The task is to find which of 16 single layers has a minimum direct gap of 1.18 eV, within 0.10 eV. The minimum direct gap is calculated for one candidate at a time with r2SCAN+rVV10 in the unnamed plane-wave code.

Earlier calculations provide the mean nearest-neighbour distance for the candidates as follows.

| candidate | mean nearest-neighbour distance (Å) |
|---|---|
| Y2GeI2 | 2.9937 |
| ZnSn2O3 | 2.0993 |
| GaIn3Se3S | 2.5206 |
| SnS2 | 2.5696 |
| SiPbTeC | 2.1322 |
| TiAsCl | 2.5059 |
| ZnGeSn2O4 | 2.0006 |
| HfSe2 | 2.6693 |
| CrWO6 | 1.7032 |
| Sb4Te4SeS | 2.7933 |
| GeBiSbTe4 | 2.9793 |
| ZnMoO4 | 1.8293 |
| MoO3 | 1.7539 |
| ZnPbO2 | 2.0760 |
| BiSb5Te6Se3 | 2.9781 |
| Nb2S5 | 2.2560 |

The choice of candidate follows a trend from earlier results for single layers: where the mean nearest-neighbour distance is larger, the minimum direct gap is mostly smaller.

1. Calculation of HfSe2 comes first and gives 1.80 eV.
2. Since the value is above the target, a crystal with a larger mean nearest-neighbour distance is chosen next. This is BiSb5Te6Se3, at 2.9781 Å, and it gives 1.06 eV.
3. Too low. The next candidate, Sb4Te4SeS, has a smaller mean nearest-neighbour distance of 2.7933 Å and gives 1.10 eV.

This crystal meets the target of 1.18 eV, found after three runs.